Which of 10 crystals of space group C222_1 has a density of 4.258 g/cm³, within 0.200 g/cm³? To answer this, I calculated the density of one candidate after another with PBEsol in CP2K 2026.2.

For all candidates, the mean atomic mass is known beforehand. The values are listed below.

```
candidate    mean atomic mass (u)
AlPO4                          20
ScGaSb2                        90
GeSn3C2                        75
LaGaSb2                       113
SnSiO4                         35
Ti3Pt3SiGe2                   100
SiGeO4                         27
GePb3C2                       120
AlGaIn3P5                      60
YGaSb2                        101
```

I picked the next candidate using a trend seen in earlier results for crystals of space group C222_1, where those with a higher mean atomic mass mostly also have a higher density.

Starting with AlPO4, I obtain 2.279 g/cm³. The value is below the target. Moving to a higher mean atomic mass, I calculated AlGaIn3P5, whose mean atomic mass is 60 u, and found 4.201 g/cm³. With this result, the crystal meets the target value 4.258 g/cm³, and no further candidates were needed.